Goal: find, among 11 crystals that contain silver, a crystal whose bulk modulus is within 3 GPa of 58 GPa. The bulk modulus of each candidate is calculated separately with PBE in GPAW 26.7.0. The table below lists the formation energy of every candidate, taken from earlier calculations.

| candidate | formation energy (eV/atom) |
|---|---|
| Ba2AgAuBi2 (P-3m1) | -0.7438 |
| CuAgBr2 (R3m) | -0.3557 |
| Ag4I3Cl (Pm-3m) | -0.3074 |
| KAg2PS4 (I-42m) | -0.4870 |
| In4CuAg (I422) | -0.0134 |
| NbAg3S4 (P-43m) | -0.5082 |
| AlGaAg2Te4 (I-4) | -0.3283 |
| HfAg3 (Cu3Au type) | 0.2025 |
| NaAgS (Pnma) | -0.5244 |
| Sr2AgAuBi2 (P-6m2) | -0.6869 |
| CeCuAgGe2 (I-4m2) | -0.4156 |

Among crystals that contain silver, a higher formation energy has mostly gone with a higher bulk modulus in earlier results, and the search uses this as a guide.

Candidate 1, CuAgBr2, yields 33 GPa.

Since the value is below the target, the next candidate has a higher formation energy: In4CuAg at -0.0134 eV/atom, giving 57 GPa.

This crystal fits the requirement within the tolerance, which completes the search after two runs.